To find the pressure that brings the volume per atom of TaNbP2 (P-6m2) to 15.858 Å³, within a tolerance of 0.060 Å³, a sequence of PBE calculations was run with CP2K. Calculations are available only at 0, 4, 8 and 16 GPa, so the answer has to be drawn from these settings.

The first run, at 0 GPa, gives 16.028 Å³. The result so far was too high, and since pressure lowers the volume per atom, the next run used 8 GPa, which gave 15.409 Å³. The last two results, joined by a straight line, point to a setting of about 2.2 GPa. The nearest one, 4 GPa, gives 15.703 Å³. No available setting satisfies the target of 15.858 Å³. The results for the adjacent settings 0 GPa and 4 GPa lie on either side of it without coming within the tolerance, and the nearer of them, 4 GPa, gives 15.703 Å³. Interpolating linearly between the two suggests that the target would be reached at about 2.1 GPa.